### Finding the pressure that gives YNbO4 (Cmmm) a desired lattice parameter a

Calculations with PBEsol in CP2K are used to determine the pressure at which YNbO4 (Cmmm) reaches a lattice parameter a of 6.83 Å, allowing a deviation of 0.01 Å. Calculations are available only at 0, 2.5, 5 and 7.5 GPa, so the answer can be given only in terms of these settings.

At 2.5 GPa, the initial run produces 6.86 Å. The value obtained so far is too high, and since pressure usually shortens the lattice parameters, the next run was placed at 7.5 GPa, which gave 6.80 Å. A straight line through the last two runs reaches the target at about 5.0 GPa. The nearest available setting is 5 GPa, which gives 6.83 Å. This lies within the tolerance of the target, and the search therefore ends here.

The runs described above are collected in the table below, in the order in which they were carried out.

```
pressure (GPa)  a (Å)
2.5              6.86
7.5              6.80
5                6.83
```